For CsSb2Se4 (P-1) we are looking for the biaxial strain in the (001) plane that gives a mean nearest-neighbour distance of 2.7654 Å, with a tolerance of 0.0006 Å. The calculations use PBE+D3(BJ) in SIESTA. The list of possible settings is short: 0, +1, +2 and +3 %. Nothing outside that list can be run.

First we try +2 %. The result is 2.7666 Å.

The result is too high. It helps to recall that stretching a crystal usually moves its atoms apart. Following that, we try +1 %, which gives 2.7637 Å.

There is no setting left to try. Between +1 % and +2 %, which are neighbours, the result passes 2.7654 Å, but both runs fall outside the tolerance. We report +2 % as the closest, with 2.7666 Å, and note that a straight line between the two results gives about +1.6 %.